Out of 14 crystals that contain gallium, which one has a band gap of 2.20 eV, within 0.09 eV? We calculate band gap one candidate at a time with PW91 in SIESTA. All structures had already been relaxed with PBEsol before these calculations.

Here's the mean atomic mass of each candidate, which we already know:

```
candidate	mean atomic mass (u)
Al2GaIn2As5 (Cm)	72.8
Al3GaS4 (I-42m)	34.9
Nb3Ga2 (P4/mbm)	83.6
Al2GaInSe6 (Pm)	71.2
Al2GaAs3 (Imm2)	58.1
Ga2SbP (R-3m)	73.0
Ga3AlAs4 (Amm2)	67.0
Ga2In2As3P (Cm)	78.1
Ta3Ga2 (P4/mbm)	136.5
Sc2GaInO6 (R3)	37.0
Al5GaSb6 (P3m1)	77.9
Cs4Li2GaInCl12 (I4/mmm)	57.8
Sc2GaInO6 (P-3m1)	37.0
Al3GaTe4 (I-42m)	82.6
```

For crystals that contain gallium, a higher mean atomic mass has mostly gone with a smaller band gap in earlier results, so that's a useful guide here. Our first calculation is for Al2GaInSe6, and it gives 0.86 eV. This is too low. A crystal with a lower mean atomic mass is next. This is Sc2GaInO6 (P-3m1), with a mean atomic mass of 37.0 u. It gives 2.21 eV. So this is the crystal we were looking for.